## Finding a crystal of the right formation energy among crystals that contain hafnium

Which of the 11 crystals that contain hafnium has a formation energy of -2.91 eV/atom, within 0.10 eV/atom? We calculate the formation energy of one candidate after another with PBE in the unnamed plane-wave code.

Earlier calculations provide the mean nearest-neighbour distance for each of the candidates, which we collect in the table below.

```
candidate          mean nearest-neighbour distance (Å)
HfWO4 (Pc)                                       2.057
La2Hf2O7 (Fd-3m)                                 2.170
Zr2HfSiO8 (Pmm2)                                 1.989
Zr3Hf2N5 (R-3m)                                  2.276
HfNbPb2O6 (P4mm)                                 2.148
HfRuSn2O6 (C2/m)                                 2.100
ZrHfTiO6 (Imm2)                                  2.136
HfTa3Mn2Sb2 (Pm)                                 2.649
Hf3Ge2 (P6_3/mmc)                                2.642
ZrHfCN (C2/m)                                    2.299
Hf3SnO8 (P4/mmm)                                 2.211
```

To decide which candidate to try, we rely on earlier results for crystals that contain hafnium, in which those with a larger mean nearest-neighbour distance mostly also have a higher formation energy. Beginning with HfRuSn2O6, we find a formation energy of -1.64 eV/atom. That is too high, so the next candidate should have a smaller mean nearest-neighbour distance: Zr2HfSiO8, with 1.989 Å, which gives -2.90 eV/atom. We have therefore found the crystal in question and can stop here.